We want to find, among 10 point defects in crystals that contain aluminium, a crystal with a substitution energy of 1.399 eV, allowing 0.200 eV either way. The substitution energy is calculated for one candidate after another with r2SCAN in the unnamed plane-wave code. Before we start, it helps to look at the change in volume per atom of each candidate, which is known from earlier calculations.

```
candidate    crystal structure                      defect  change in volume (%)
Al4SbP3                     Cm   S-doped, cell of 32 atoms                 -0.58
Al5GaAs3P3                P3m1  Pb-doped, cell of 48 atoms                  1.62
NbAl3                   I4/mmm  Hg-doped, cell of 36 atoms                  1.01
AlCo                 CsCl type  Cu-doped, cell of 32 atoms                  0.92
Al4Ga2Sb5As               P3m1  Mg-doped, cell of 48 atoms                  0.46
AlBN2                   Pmc2_1  Si-doped, cell of 64 atoms                  1.36
ZrHfAl4C5                  R3m  Hg-doped, cell of 33 atoms                  2.70
LaAlO3                    R-3c  Zn-doped, cell of 70 atoms                  0.96
Ti3Ta3Al2C4               P3m1  Hf-doped, cell of 48 atoms                  0.78
Al6CuIrMo                 I4mm  Au-doped, cell of 36 atoms                  1.19
```

A useful pattern from earlier results: among point defects in crystals that contain aluminium, a larger change in volume per atom mostly comes with a higher substitution energy. We will use this as a guide. First up is Au-doped Al6CuIrMo, for which we obtain -0.774 eV. To bring the value up toward the target, we try Pb-doped Al5GaAs3P3, with a larger change in volume per atom of 1.62 %. The result is 2.741 eV. If the change in volume per atom and the result were linked by a straight line, the target would sit at about 1.46 %. We choose Si-doped AlBN2, whose change in volume per atom of 1.36 % is closest, and get 1.568 eV. We are now close enough to the target of 1.399 eV, and this crystal is the one we wanted.